At which share of Lu replaced by Zr does the heat capacity at 300 K of LuB2 (P6/mmm) reach 16.6 J/(K·mol of atoms), within 0.1 J/(K·mol of atoms)? Calculations with PBEsol in VASP answer this. The available settings are limited to 0, 33.3, 66.7 and 100 %.

The first run is at 0 % and gives 17.8 J/(K·mol of atoms). At the extreme setting of the first run, the value is too high. This leaves settings on one side only. The search moves to 33.3 %. It gives 17.2 J/(K·mol of atoms). Joined by a straight line, the last two runs reach the target at about 67 %. So the next run is at 66.7 %, the nearest setting available. It gives 16.6 J/(K·mol of atoms). This is within the tolerance. The search ends.